In this exercise we ask at which biaxial strain in the (0001) plane the volume per atom of Al2PN (R3m) reaches 14.465 Å³, within 0.050 Å³. We answer the question with PBE+D3(BJ) calculations in GPAW. You are limited to the settings -2, -1, 0, +1 and +2 %, and no runs can be made at values in between.

A first run at 0 % gives a value of 14.929 Å³.

Since the value is too high and stretching a crystal usually gives it more volume, there is no need to test settings on the other side. The next run, at -1 %, produces 14.709 Å³.

A linear estimate from the last two runs puts the target at roughly -2.1 %. The nearest setting available is -2 %, which gives 14.489 Å³.

Since the value now falls within the tolerance, no further runs are needed, and the search finishes after three runs.